The question was at which biaxial strain in the (0001) plane the mean nearest-neighbour distance of HfSnSe4 (P-3m1) reached 2.6912 Å, within 0.0020 Å. It was answered with r2SCAN+D3(BJ) calculations in VASP 6.6.1. Runs were available for -1, 0, +1 and +2 %, and only for these.

At 0 %, the starting point, the result was 2.6859 Å. It is known that stretching a crystal usually moves its atoms apart. With the value too low, +1 % was chosen next and gave 2.6953 Å. No setting met the tolerance. The target of 2.6912 Å lay between the results for the neighbouring settings 0 % and +1 %, but neither was close enough. The closest was +1 %, with 2.6953 Å, and a straight line between the two results reached the target at about +0.6 %.